## Which of the crystals of space group P6_3/mmc has the wanted volume per atom

Among 8 crystals of space group P6_3/mmc, one with a volume per atom of 5.39 Å³ is sought, within 0.20 Å³. The volume per atom comes from LDA runs in GPAW, one candidate after the other. The mean atomic mass of each candidate is already known:

| candidate | mean atomic mass (u) |
|---|---|
| TaS2 | 82 |
| Ge | 73 |
| MoTe2 | 117 |
| TiAs | 61 |
| MoS2 | 53 |
| TaSe2 | 113 |
| MoSe2 | 85 |
| C | 12 |

Earlier results for crystals of space group P6_3/mmc show that those with a higher mean atomic mass mostly have a larger volume per atom. This guides the choice of candidate.

TiAs comes first. Its volume per atom is 16.36 Å³. That is too high, so the next candidate has a lower mean atomic mass: C, at 12 u. It gives 5.51 Å³. This is the crystal that was looked for, so the search ends.